**A search among crystals of two elements for a chosen minimum optical phonon frequency**

Which of 11 crystals of two elements has a minimum optical phonon frequency of 18 cm⁻¹, within 3 cm⁻¹? The minimum optical phonon frequency is calculated for one candidate at a time, with MACE-MPA-0+D3(BJ) in MACE.

We start from earlier calculations. They give the following bulk modulus for the candidates.

| candidate | structure | bulk modulus (GPa) |
|---|---|---|
| InS | P6_3/mmc | 38.2 |
| InTe | P6_3/mmc | 22.8 |
| InSe | P6_3/mmc | 29.9 |
| Sb2Te3 | Pnma | 24.2 |
| HfO2 | I4_1/amd | 169.1 |
| CdTe | wurtzite | 38.1 |
| ZnTe | wurtzite | 51.8 |
| ZnSe | wurtzite | 66.6 |
| ZnO | wurtzite | 140.9 |
| SiO2 | rutile | 295.9 |
| B2S3 | P3_121 | 29.7 |

For crystals of two elements, earlier results help. When the bulk modulus is higher, the minimum optical phonon frequency is mostly higher as well. The choice follows this trend.

1. The search begins with HfO2. It gives 100 cm⁻¹.
2. Too high. We move to a lower bulk modulus and pick ZnTe (51.8 GPa). The result is 37 cm⁻¹.
3. That is too high. So a crystal with a lower bulk modulus comes next: Sb2Te3, whose bulk modulus is 24.2 GPa. It gives 11 cm⁻¹.
4. Linear estimate: bulk modulus near 31.6 GPa. Of the remaining crystals, InSe is closest (29.9 GPa). The calculation gives 16 cm⁻¹.

This is within the tolerance. It is the crystal we were looking for.